### Screening crystals of space group P4/mmm that contain rhenium for a given Fermi velocity

Among 8 crystals of space group P4/mmm that contain rhenium, which reaches a Fermi velocity of 4.340 ×10⁵ m/s to within 0.060 ×10⁵ m/s? Calculations with CP2K at the PBEsol level, one crystal at a time, decide it.

From earlier calculations, the candidates have the following volumes per atom:

| candidate | volume per atom (Å³) |
|---|---|
| ReW3 | 15.4 |
| ReMo3 | 15.1 |
| InAgRe2 | 16.4 |
| ZnAgRe2 | 14.8 |
| V3Re | 13.2 |
| AlAgRe2 | 14.7 |
| Cr3Re | 12.1 |
| GaAgRe2 | 14.8 |

The choice is guided by earlier results for crystals of space group P4/mmm that contain rhenium: where the volume per atom is larger, the Fermi velocity is mostly higher. Starting with Cr3Re, the Fermi velocity comes out as 3.573 ×10⁵ m/s. Too low. Next is V3Re, with the larger volume per atom of 13.2 Å³, giving 4.057 ×10⁵ m/s. Below the target, hence ZnAgRe2 next, whose volume per atom of 14.8 Å³ is larger. Result: 5.419 ×10⁵ m/s. Too high. Next is AlAgRe2, with the smaller volume per atom of 14.7 Å³, giving 4.370 ×10⁵ m/s. That matches 4.340 ×10⁵ m/s within tolerance, and this crystal is the one looked for, found after four runs.